This section identifies which of 11 crystals that contain scandium reaches a band gap of 4.6 eV to within 0.2 eV. Each candidate is calculated in turn with revPBE in GPAW. The formation energy of each candidate is known from earlier calculations and is listed below.

\begin{tabular}{lrr}
\hline
candidate & structure & formation energy (eV/atom) \\
\hline
ScAlO3 & R3c & -3.028 \\
ScAl2InO6 & R3 & -2.523 \\
ScP2 & P6/mmm & -0.477 \\
ScInO3 & R3c & -2.355 \\
Sc2PBr3 & P4/mmm & -1.245 \\
ScCuF4 & R-3m & -2.660 \\
Sc2AlInN4 & Cmmm & -0.911 \\
ScAl2GaO6 & R3 & -2.606 \\
ScAuF4 & R-3m & -2.470 \\
YSc2InN4 & P4mm & -1.112 \\
ScGaAu & P6\_3mc & -0.726 \\
\hline
\end{tabular}

For crystals that contain scandium, earlier results indicate that the band gap is mostly smaller where the formation energy is higher. This trend guides the search.

The calculation begins with ScInO3 and yields 2.7 eV.

The value is too low. We therefore turn to ScAlO3, whose formation energy is lower at −3.028 eV/atom, and obtain 4.7 eV.

This crystal is therefore the one sought, found after two runs.